The minimum direct gap of AlInAsP (Pmm2) is calculated at several values of biaxial strain in the (001) plane with PBE in GPAW, until it reaches 0.818 eV to within 0.007 eV. Results can only be obtained for -3, -1.5, 0, +1.5 and +3 %.

Starting at 0 %, the result is 0.908 eV. The value is above the target. One run alone does not indicate the direction, so a second is made at −3 %, giving 0.955 eV.

The last step went the wrong way, so the next run is at +3 %, on the other side. It gives 0.821 eV. The result is within the tolerance, and no further runs are needed.